A wanted uniaxial stress for KHF2 (I4/mcm) by adjusting the strain along [110] under uniaxial stress

Sought: the strain along [110] under uniaxial stress that brings the uniaxial stress of KHF2 (I4/mcm) to 0.42 GPa, within 0.09 GPa. Each run uses MACE-MPA-0+D3(BJ) in MACE 0.3.16. Only the settings -1.5, -0.75, +0.75 and +1.5 % are available for calculation, and no values in between can be run.

At −0.75 %, the first calculation gives −0.46 GPa. It is known that more stretching needs more tensile stress. Because the current value is too low, the next run used +1.5 % and obtained 0.93 GPa.

A straight line through the last two runs reaches the target at about +0.67 %. The nearest available setting, +0.75 %, gives 0.46 GPa. That result is within the tolerance, and the search stops after three runs.